This search determines the biaxial strain in the (001) plane that gives BeAg2SnSe4 (I-42m) a band gap of 0.70 eV within 0.01 eV. Each run is an HSE06 calculation in VASP. The crystal structures were relaxed with r2SCAN before these calculations. No runs can be made at settings other than -1, 0, +1 and +2 %.

Starting at 0 %, the result is 0.73 eV.

Since the result is too high and the direction of change is unknown from one point, a run at +1 % is added. It yields 0.70 eV.

The result lies close enough to the target of 0.70 eV, so no further run is needed.